We look for the pressure that gives YCd3 (Fm-3m) a minimum optical phonon frequency of 103.32 cm⁻¹, within 0.70 cm⁻¹. Each run is an optB88-vdW calculation in CP2K 2026.2. Pick the setting from this list: 0, 1, 2, 3 and 4 GPa. Other values cannot be run.

The search starts at 0 GPa, with a result of 95.98 cm⁻¹.

The first setting was at the edge of the range. Its result is too low. The remaining settings all lie on one side of it. Next comes 2 GPa, which gives 103.35 cm⁻¹.

This lies within the tolerance. The search took two runs.

An interpolation between the runs puts exactly 103.32 cm⁻¹ at about 1.99 GPa.